Setting the volume per atom of BaMoO4 (I4_1/a) by variation of biaxial strain in the (001) plane

For BaMoO4 (I4_1/a), the biaxial strain in the (001) plane is varied until the volume per atom comes to 17.272 Å³ within 0.050 Å³. Method: r2SCAN, program: VASP. Only the settings -3, -1.5, 0, +1.5 and +3 % are available for calculation.

Starting at 0 %, a value of 16.747 Å³ is found. Result so far: too low. It is known that stretching a crystal usually gives it more volume. Accordingly, +1.5 % was run next and gave 16.992 Å³. The linear estimate is about +3.2 %. Nearest setting: +3 %. Result: 17.241 Å³. Result accepted: +3 % gives 17.241 Å³, after three runs in all.

All runs described above are listed below in the order in which they were carried out.

```json
[
  {"strain (%)": 0, "volume per atom (Å³)": 16.747},
  {"strain (%)": 1.5, "volume per atom (Å³)": 16.992},
  {"strain (%)": 3, "volume per atom (Å³)": 17.241}
]
```